Finding a target band gap among crystals of four elements

Which of 15 crystals of four elements has a band gap of 3.59 eV, within 0.10 eV? We calculate the band gap for one candidate at a time with rSCAN in GPAW. The crystal structures come from a prior relaxation with r2SCAN. The table below lists the known mean atomic mass for every candidate.

```
candidate,structure,mean atomic mass (u)
NbMoSi2Ge2,F222,65
GaBAsP,Pmm2,47
Ti2TaNbRu4,P4/mmm,97
ScAl2GaP4,Pm,37
YSc2InN4,P4mm,44
AlInAg2Te4,I-4,108
NaAg3Ge2S6,P1,57
Si2GeSnO8,Imm2,31
In5Ni2Ag2Bi,P3m1,112
SnPbSeS,R3m,109
In3AsPN,Imm2,77
RbK3Sn2I12,P1,109
LuAl2BiO6,P4/mmm,53
Al2GaInSb4,P3m1,91
LaAl2BiO6,P4/mmm,50
```

The search draws on earlier results for crystals of four elements, which show that a higher mean atomic mass mostly comes with a smaller band gap.

1. The search begins with AlInAg2Te4. Its band gap comes out at 1.02 eV.
2. The result lies below the target. We move to a lower mean atomic mass and take LaAl2BiO6 (50 u), which yields 3.60 eV.

This crystal matches the target of 3.59 eV, so no further candidate is needed.